The question is which of 10 crystals of space group P3m1 has a shear modulus of 38.1 GPa, within 4.0 GPa. The shear modulus is calculated with SevenNet-l3i5 in SevenNet 0.13.0, one candidate at a time. Values of the volume per atom from earlier calculations are available for all candidates and are shown below.

| candidate | volume per atom (Å³) |
|---|---|
| Al2In4As3N3 | 20.1 |
| GeSnPbC | 22.8 |
| TiMo3CN3 | 10.2 |
| Mg4Hg2TeSe5 | 29.4 |
| Cd4TeSeS2 | 29.5 |
| MnCoRu2Ge2 | 13.2 |
| Nb3VCN3 | 10.7 |
| Mg4SiSnO8 | 11.7 |
| Zr3VMo2N6 | 11.2 |
| Zr3HfV2Re6 | 17.4 |

Earlier results for crystals of space group P3m1 point to a tendency for the shear modulus to be lower when the volume per atom is larger, and the search makes use of this.

First to be calculated is GeSnPbC, which comes out at 14.1 GPa.

That is too low, so a crystal with a smaller volume per atom is chosen next: Al2In4As3N3, whose volume per atom is 20.1 Å³. It gives 17.1 GPa.

To bring the result up, a crystal with a smaller volume per atom is needed, and Zr3HfV2Re6, with a volume per atom of 17.4 Å³, gives 10.6 GPa.

Contrary to the rule of thumb, Zr3HfV2Re6 took the result further from the target, which shows that the volume per atom does not decide the matter alone. The search goes on. As the result is too low, the search moves to a smaller volume per atom and takes MnCoRu2Ge2 (13.2 Å³), which comes out at 35.9 GPa.

The result lies within the allowed deviation from the target, and this crystal ends the search.